## The biaxial strain in the (11-20) plane at which TaNbN2 (P-6m2) reaches the target Fermi velocity

The aim is to find the biaxial strain in the (11-20) plane at which TaNbN2 (P-6m2) has a Fermi velocity of 4.04 ×10⁵ m/s, to within 0.02 ×10⁵ m/s. Each run uses PBE in SIESTA 5.4.2. No setting other than 0, +1, +2 and +3 % is available for a run.

A first calculation at +2 % yields 3.97 ×10⁵ m/s. The result lies below the target. To learn which way to move, a second run is made at +3 %. It gives 3.95 ×10⁵ m/s. The last step went the wrong way. The next run is therefore at +1 %, on the other side, and gives 4.08 ×10⁵ m/s. The target of 4.04 ×10⁵ m/s falls between the results of the neighbouring settings +1 % and +2 %. Both results lie outside the tolerance, so no setting is found. Of the two, +1 % comes closest, with 4.08 ×10⁵ m/s. Interpolating linearly gives about +1.4 %.